# Finding the biaxial strain in the (001) plane that gives ZrTi2VC4 (C2/m) a chosen density

Using PBEsol in Quantum ESPRESSO, I searched for the biaxial strain in the (001) plane at which ZrTi2VC4 (C2/m) has a density of 5.955 g/cm³, with a tolerance of 0.020 g/cm³. Because the available runs cover just -3.6, -2.4, -1.2 and 0 %, the question can only be answered to the resolution of these settings.

The search began with a run at 0 %, giving 5.754 g/cm³. It is known that stretching a crystal usually lowers its density. As the result up to this point was too low, this pointed towards -1.2 %, which gave 5.854 g/cm³.

A linear estimate from the last two runs puts the target at roughly -2.4 %, so the next run was at -2.4 %, the closest setting available. It gives 5.955 g/cm³. This lies close enough to the target of 5.955 g/cm³, and the search was therefore stopped after three runs.

The runs are set out below in the order they were done.

| strain (%) | density (g/cm³) |
|---|---|
| 0 | 5.754 |
| -1.2 | 5.854 |
| -2.4 | 5.955 |